**Exercise: searching films with (110) faces that contain carbon for a wanted electron affinity**

The task is to find, among 10 films with (110) faces that contain carbon, a crystal whose electron affinity is 3.261 eV. A deviation of 0.080 eV is allowed. The calculations use PBE in VASP, one crystal after another.

The table lists the band gap for each candidate. These values come from earlier calculations.

```
candidate     crystal structure              film  band gap (eV)
YIrC2(110)                 Amm2             8.5 Å          0.268
SrCO3(110)                 Pnma             5.6 Å          3.530
SiC(110)            zinc blende  12.3 Å, H-capped          1.821
LaB5C(110)                 P4mm             5.9 Å          0.280
C(110)                  diamond  16.4 Å, H-capped          1.998
SiSnC2(110)               I-42d             8.4 Å          0.332
Si3GeC2(110)             C222_1            13.7 Å          0.638
TiC(110)            zinc blende            10.0 Å          0.267
GeSiC2(110)               I-42d  11.1 Å, H-capped          2.057
MgCO3(110)                 Pnma             9.4 Å          3.803
```

Earlier results for films with (110) faces that contain carbon show that those with a larger band gap mostly have a smaller electron affinity. We use this to choose the next candidate.

First we calculate SiSnC2(110). This gives 4.691 eV.

Too high. We move to a larger band gap and choose GeSiC2(110) (2.057 eV). This gives 2.737 eV.

The last two results define a straight line. On it, the target falls at a band gap of about 1.594 eV. SiC(110) comes closest, with 1.821 eV, and gives 3.248 eV.

The search ends here, since this crystal is the one we looked for.